# Determination of the share of S replaced by Te at which Pb4SeS3 (Pmmm) reaches a target longitudinal speed of sound

The question is at which share of S replaced by Te the longitudinal speed of sound of Pb4SeS3 (Pmmm) equals 3.485 km/s, to within 0.040 km/s. It is answered by PBEsol calculations carried out in CP2K. Runs are available only at the following settings: 0, 33.3, 66.7 and 100 %.

At 0 %, the calculated value is 3.597 km/s. The initial run, at the outermost available setting, gave a value that is too high. One side of the range is left. 33.3 % is tried next and yields 3.401 km/s. 0 % and 33.3 % are neighbouring settings, and the target of 3.485 km/s lies between their results. Neither result is within the tolerance. The closer one is obtained with 33.3 %: 3.401 km/s. Linear interpolation between the two results reaches the target at about 19 %.